**Picking a crystal from crystals that contain aluminium by its formation energy**

In this example we had 11 crystals that contain aluminium and wanted to find one with a formation energy of -0.24 eV/atom, within 0.05 eV/atom. We calculated the formation energy with PBEsol in GPAW, one candidate at a time.

The mean nearest-neighbour distance of each candidate was already known from earlier calculations. We listed these values in the table below.

```
candidate           mean nearest-neighbour distance (Å)
Al4Ni3Cu2Pt (P3m1)                               2.3918
YAlSe3 (R32)                                     2.6257
Al3Ga2SbAs4 (R3m)                                2.4782
SrAl2InAs (P3m1)                                 2.7786
Li3Al (I4/mmm)                                   2.8404
YAlN2 (R-3m)                                     2.2010
YAl2Ge2 (P-3m1)                                  2.6197
AlInO3 (P6_3/mmc)                                1.9434
Al3InAs4 (Cm)                                    2.4727
Ta3Al (R-3m)                                     2.7784
V6AlGe (Pm-3)                                    2.4291
```

We used a trend seen in earlier results for crystals that contain aluminium: those with a larger mean nearest-neighbour distance mostly had a higher formation energy. This guided which candidate we picked.

We began with YAlN2 and obtained a formation energy of -1.38 eV/atom. We were below the target. Following the rule of thumb, we tried YAlSe3, whose mean nearest-neighbour distance of 2.6257 Å is larger. The result was -1.25 eV/atom. Too low. We moved to a crystal with a larger mean nearest-neighbour distance and chose Li3Al, at 2.8404 Å. Its result was -0.07 eV/atom. The last two results defined a straight line, which met the target at a mean nearest-neighbour distance of about 2.8095 Å. We chose SrAl2InAs (2.7786 Å) as the closest match and obtained -0.28 eV/atom. That was close enough, and we had found the crystal we were after.